The task is to find, among 8 films that contain iodine, one with a surface energy of 0.4 J/m², to within 0.1 J/m². Each candidate is calculated separately with MACE-MPA-0+D3(BJ) in MACE 0.3.16. Previous calculations provide the mean nearest-neighbour distance of each candidate. They are listed in the table below.

| candidate | crystal structure | film | mean nearest-neighbour distance (Å) |
|---|---|---|---|
| PtI2(001) | P2_1/c | 13.4 Å | 2.62 |
| Cs2GeI6(111) | Fm-3m | 6.5 Å | 3.07 |
| CsICl2(10-10) | R-3m | 5.4 Å | 2.81 |
| BiSI(010) | Pnma | 8.3 Å | 2.73 |
| CsTlICl(110) | P4mm | 10.2 Å | 3.19 |
| Cd2P3I(001) | C2/c | 11.1 Å | 2.48 |
| MgZnPI(11-20) | P3m1 | 8.5 Å | 2.41 |
| Cs3I2Br(100) | Cmmm | 9.4 Å | 3.80 |

For films that contain iodine, previous results suggest a simple guide: where the mean nearest-neighbour distance is larger, the surface energy is mostly lower. The candidates are picked with this in mind.

The first candidate is Cd2P3I(001), with a surface energy of 0.7 J/m².

The value is too high. A larger mean nearest-neighbour distance should help, so Cs2GeI6(111) (3.07 Å) is next. Its result is 0.1 J/m².

Because this is too low, we try BiSI(010), which has a smaller mean nearest-neighbour distance (2.73 Å), and obtain 0.4 J/m².

The search ends with this crystal, after three runs.